For KNiF3 (cubic perovskite), we look for the biaxial strain in the (001) plane at which the in-plane stress equals 2.182 GPa to within 0.500 GPa. Each run uses SevenNet-l3i5 in SevenNet 0.13.0. The available runs cover -3, -1.5, +1.5 and +3 % and no other settings.

We start at -1.5 % and obtain -2.511 GPa.

So far the result is too low. It is known that more stretching needs more tensile stress. This points to +3 % as the next setting, which yields 4.023 GPa.

Drawing a straight line through the last two points gives about +1.7 %. The nearest setting we can use, +1.5 %, yields 2.147 GPa.

This is within the tolerance, so the search stops here.